Screening crystals that contain indium by maximum zone-centre phonon frequency without LO shift

We search 10 crystals that contain indium for a maximum zone-centre phonon frequency without LO shift of 817 cm⁻¹, within 20 cm⁻¹, calculating one candidate at a time with PET-MAD-S 1.6 in UPET.

Earlier calculations give the bulk modulus of each candidate:

```
candidate     structure  bulk modulus (GPa)
GaIn4Sb5           Imm2                  44
Al2Ga3InP6           Cm                  76
InPt3        Cu3Au type                 178
InAlN2              R3m                 169
Ga2In4As3P3          Cm                  63
LaAlInN3           P3m1                 162
In4Sb3P              Cm                  47
GaIn2BiP2          P3m1                  56
Al3GaInN5           R3m                 182
InPbI3             Cmcm                  18
```

For crystals that contain indium, earlier results link a higher bulk modulus to a higher maximum zone-centre phonon frequency without LO shift in most cases. We let this steer the search.

1. The first candidate is Al2Ga3InP6. It gives 445 cm⁻¹.
2. Too low. A higher bulk modulus should help, so we try InPt3 (178 GPa) and get 178 cm⁻¹.
3. The value for InPt3 departs from the target, against expectation. We keep in mind that the bulk modulus is only a guide, and go on. Since the value lies below the target, we move to a higher bulk modulus and take Al3GaInN5, at 182 GPa. It yields 830 cm⁻¹.

The result lies within the tolerance of the target, which makes this the crystal we seek.